Our task is to find the pressure at which Y3ZnTlP4 (P-43m) has a density of 4.211 g/cm³, within 0.010 g/cm³. We shall do this by running r2SCAN calculations in the unnamed plane-wave code. We are limited to a fixed set of settings here, namely 0, 1, 2 and 3 GPa, so no other values can be chosen.

Starting at 0 GPa, we obtain 4.035 g/cm³.

So far the value is too low. Since pressure raises the density, the next setting to try is 2 GPa, which gives 4.218 g/cm³. That is close enough to the target of 4.211 g/cm³, and we can stop.